## Solving for the biaxial strain in the (100) plane at which Si3Ge4Sn (Cm) reaches a target density

The question is at which biaxial strain in the (100) plane the density of Si3Ge4Sn (Cm) reaches 4.36 g/cm³. A tolerance of 0.01 g/cm³ is allowed. Calculations with PBEsol in the unnamed code answer it. Only the following settings can be computed: -1.5, -0.75, 0, +0.75 and +1.5 %.

We start at 0 %. The result is 4.47 g/cm³. The value so far is too high. We know that stretching a crystal usually lowers its density. The next setting is therefore +1.5 %. It gives 4.36 g/cm³. This matches the target of 4.36 g/cm³ within the tolerance. The search ends after two runs.